For Cd2Hg2SeS3 (P3m1), we want to find the biaxial strain in the (11-20) plane at which the mean nearest-neighbour distance comes to 2.5701 Å, within 0.0006 Å. We answer this with calculations using r2SCAN in VASP 6.6.1. It helps to know from the start that runs are possible only at -1.5, -1, -0.5 and 0 % and at no setting in between.

The first run, at 0 %, gives 2.5738 Å. Let us use what we know from physics. The current value is too high, and stretching a crystal usually moves its atoms apart. That points us toward -0.5 %, and the calculation gives 2.5698 Å. This is within the tolerance, so we stop. In total the search needed two runs.